**On the choice of pressure for a given density of Te6H2C7 (P-1)**

At what pressure does Te6H2C7 (P-1) attain a density of 5.059 g/cm³, to within 0.040 g/cm³? Calculations with rVV10 in the unnamed plane-wave code are used to answer this. Calculations are available only at the following settings: 0, 1.5, 3 and 4.5 GPa.

The initial setting is 0 GPa. This gives 4.510 g/cm³. The result up to this point is too low. Given that pressure raises the density, the setting 1.5 GPa is examined next. It gives 4.838 g/cm³. According to a linear estimate based on the last two runs, the target should be met at about 2.5 GPa. At 3 GPa, the nearest setting that can be used, the result is 5.084 g/cm³. The target of 5.059 g/cm³ is thereby met within the tolerance, and the search stops here.

The table that follows lists each of the runs described above, ordered as they were performed.

```
pressure (GPa)  density (g/cm³)
0                         4.510
1.5                       4.838
3                         5.084
```